The biaxial strain in the (0001) plane at which the in-plane stress of Al5In2Sb2As5 (R3m) reaches 2.10 GPa within 0.20 GPa is sought. It is determined by PET-OMat-S calculations with UPET 0.3.1. The settings available for runs are limited to -2, -1, +1 and +2 %.

Starting at −2 %, the result is −2.50 GPa. It is known that more stretching needs more tensile stress. With the current value too low, +1 % was therefore chosen next, and 1.14 GPa was obtained. A straight line through the last two runs reaches the target at about +1.8 %. The nearest available setting is +2 %, which gives 2.20 GPa. This result lies within the tolerance of the target value, so no further runs were made.